The goal is a crystal with a transverse speed of sound of 4.084 km/s, within 0.060 km/s, from among 9 crystals that contain phosphorus. Each candidate is computed separately using PBE in VASP. Known values of mean atomic mass for the candidates are listed below.

| candidate | mean atomic mass (u) |
|---|---|
| Al4As3P (Amm2) | 45.5 |
| K4Ag2AsP (Amm2) | 59.8 |
| Mg2SiSnP4 (I-4) | 39.9 |
| B2PN (P3m1) | 16.7 |
| GaAlP2 (P-4m2) | 39.7 |
| Al4AsP3 (Cm) | 34.5 |
| NbP (I4_1md) | 61.9 |
| In4P3N (P-43m) | 70.8 |
| Ga6P5N (P31m) | 48.9 |

The choice is guided by earlier results for crystals that contain phosphorus. In these, a higher mean atomic mass mostly accompanies a lower transverse speed of sound.

The search starts with K4Ag2AsP, which gives 1.780 km/s. The result falls short of the target. The next candidate should have a lower mean atomic mass, and GaAlP2, at 39.7 u, is chosen. It yields 3.940 km/s. The value lies below the target. Next comes Al4AsP3, which has a lower mean atomic mass, namely 34.5 u, and gives 4.120 km/s. This crystal fulfils the condition. The search ends after three runs.